Tuning the lattice parameter a of NaMnPO4 (Pnma) through the pressure

The question is at which pressure the lattice parameter a of NaMnPO4 (Pnma) reaches 10.0571 Å, to within 0.0200 Å. Calculations with the unnamed plane-wave code at the r2SCAN level are used to answer it. Calculations are, however, available only at 0, 3, 6, 9 and 12 GPa, so the answer must be drawn from these settings alone.

The calculation at 0 GPa returns 10.4954 Å. It is known that pressure usually shortens the lattice parameters. As the result obtained so far is too high, the search moves accordingly to 3 GPa, where the value is 10.3867 Å. Drawing a straight line through the two most recent results, one expects the target at roughly 12.1 GPa. At 12 GPa, the nearest available setting, the value is 10.0633 Å. With the target met to within the tolerance, nothing further is required.

The calculations just described are summarised, run by run and in the order performed, in the following table.

```json
[
  {"pressure (GPa)": 0, "a (Å)": 10.4954},
  {"pressure (GPa)": 3, "a (Å)": 10.3867},
  {"pressure (GPa)": 12, "a (Å)": 10.0633}
]
```